Using LDA in GPAW, candidates among 12 crystals that contain lithium are calculated one by one until one has a minimum direct gap within 0.20 eV of 4.29 eV. Earlier calculations give the following values of mean nearest-neighbour distance for the candidates.

\begin{tabular}{lr}
\hline
candidate & mean nearest-neighbour distance (Å) \\
\hline
Li2O (antifluorite) & 1.97 \\
LiInBr4 (Cmmm) & 2.62 \\
LiAlGeO4 (I-4) & 1.79 \\
BaLiAs (P-6m2) & 2.84 \\
Li2CuAgS2 (P-6m2) & 2.49 \\
Li2ZnSnS4 (I-42m) & 2.33 \\
CaLiBi (half-Heusler) & 3.06 \\
LiBiSe2 (R-3m) & 2.80 \\
LiNbO2 (P6\_3/mmc) & 2.09 \\
Li2Bi2Se3S (Imm2) & 2.74 \\
BaLiBi (P-6m2) & 3.06 \\
LiGaO2 (R-3m) & 2.03 \\
\hline
\end{tabular}

To choose the next candidate, use the trend seen earlier for crystals that contain lithium: those with a larger mean nearest-neighbour distance mostly have a smaller minimum direct gap.

First comes LiNbO2. Its minimum direct gap is 1.69 eV. That is too low, so a crystal with a smaller mean nearest-neighbour distance comes next: LiAlGeO4, with a mean nearest-neighbour distance of 1.79 Å. It gives 4.32 eV. That matches the target of 4.29 eV, and the search stops after two runs.